What biaxial strain in the (001) plane brings the density of Si2GeN4 (P2_1/m) to 3.87 g/cm³? We accept anything within 0.01 g/cm³ and find it with GFN1-xTB calculations in tblite 0.8.0. The settings we can run are -3.6, -2.4, -1.2 and 0 %, and those are the only ones available to us.

A first run at 0 % gives 3.71 g/cm³. The result is too low. It helps to recall that stretching a crystal usually lowers its density. Following that, we try -1.2 %, which gives 3.76 g/cm³. A straight line through the two most recent points crosses the target at about -3.8 %. Running at the nearest setting, -3.6 %, gives 3.87 g/cm³. That is within the tolerance, and the search stops after three runs.

Every run mentioned so far appears in the table below, earliest first.

| strain (%) | density (g/cm³) |
|---|---|
| 0 | 3.71 |
| -1.2 | 3.76 |
| -3.6 | 3.87 |